Search over pressure for a chosen lattice parameter c in ReSeS (P6_3mc)

At which pressure does the lattice parameter c of ReSeS (P6_3mc) come to 12.398 Å, within 0.020 Å? Calculations with rev-vdW-DF2 in VASP are used to answer this. Calculations are available only at the following settings: 0, 1, 2, 3 and 4 GPa.

At 2 GPa, the first run yields 12.596 Å. As the result to date is too high, and because pressure usually shortens the lattice parameters, the search moves to 4 GPa. This gives 12.408 Å. The result agrees with the target of 12.398 Å within the tolerance, so the search stops here.